### Screening crystals of space group Cm that contain phosphorus for a target linear thermal expansion coefficient at 300 K

The linear thermal expansion coefficient at 300 K of 9 crystals of space group Cm that contain phosphorus is to be calculated with PET-OMAD-S in UPET, one candidate at a time, until one meets 4.8 ×10⁻⁶/K within 0.1 ×10⁻⁶/K.

The table below gives the bulk modulus of each candidate, taken from earlier calculations.

```
candidate	bulk modulus (GPa)
B4P3N	189.1
Ga3SbAsP	61.4
B4PN3	276.4
Al2GaSb2P	58.6
Al2GaAs2P	71.0
B3SbAsP	134.6
In3SbAsP	52.2
Al3SbAsP	64.8
Al2GaPN2	135.8
```

Earlier results for crystals of space group Cm that contain phosphorus show that those with a higher bulk modulus mostly have a smaller linear thermal expansion coefficient at 300 K, and this guided the choice of candidates.

Starting with Al2GaAs2P, the calculated linear thermal expansion coefficient at 300 K is 3.7 ×10⁻⁶/K.

Since the result lies below the target, we turn to a crystal with a lower bulk modulus, namely Al2GaSb2P (58.6 GPa), which yields 4.2 ×10⁻⁶/K.

To raise the result, we choose a crystal with a lower bulk modulus, In3SbAsP at 52.2 GPa, which gives 4.8 ×10⁻⁶/K.

That places it within the tolerance, and the search concludes after three runs.